# Finding the biaxial strain in the (110) plane at which ZrSiO4 (I4_1/amd) reaches a target static permittivity

Target: a static permittivity of 12.86 ± 0.10 for ZrSiO4 (I4_1/amd). Runs with r2SCAN+D3(BJ) in the unnamed plane-wave code vary the biaxial strain in the (110) plane until the target is met. Runs are possible only at 0, +1.5, +3 and +4.5 %.

We start at +3 % and get 13.69. This exceeds the target, but one result cannot say which way to move. A second run at 0 % gives 12.17. A straight line through the last two results puts the target at roughly +1.4 %. At +1.5 %, the nearest setting available, the value is 12.84. This lies within the tolerance, so the search ends after three runs.